Search among crystals that contain selenium for a target density

To identify which of 10 crystals that contain selenium had a density of 8.4 g/cm³ within 0.2 g/cm³, the candidates were calculated individually with PET-MAD-S 1.6 in UPET 0.3.1.

The mean atomic mass of each candidate was already known and is listed in the following table.

```
candidate   structure  mean atomic mass (u)
InSe        rock salt                  96.9
ZnCd3Se4        P-43m                  89.8
HgSn5Se6         C2/m                 105.7
GeSeS      I2_12_12_1                  61.2
AlGaSe2        I4/mcm                  63.7
Zr2SeS           Imm2                  73.4
TaSeN          P2_1/c                  91.3
HgPb3Se4         R-3m                 142.3
Sn2TeSe          C2/m                 111.0
Ge2Se3S            C2                  69.0
```

Earlier work on crystals that contain selenium had shown a general tendency for a higher mean atomic mass to accompany a higher density, and the search followed this tendency. The search began with InSe, which gave a density of 6.4 g/cm³. The value lay below the target, so the search moved to a higher mean atomic mass. For Sn2TeSe, with 111.0 u, the calculation gave 6.2 g/cm³. Contrary to the rule of thumb, the calculation for Sn2TeSe led away from the target. The mean atomic mass was therefore not a complete guide. As the value fell short of the target, the next candidate was HgPb3Se4, whose mean atomic mass was higher at 142.3 u. The result was 8.4 g/cm³. This crystal matched the target of 8.4 g/cm³, and the search ended after three runs.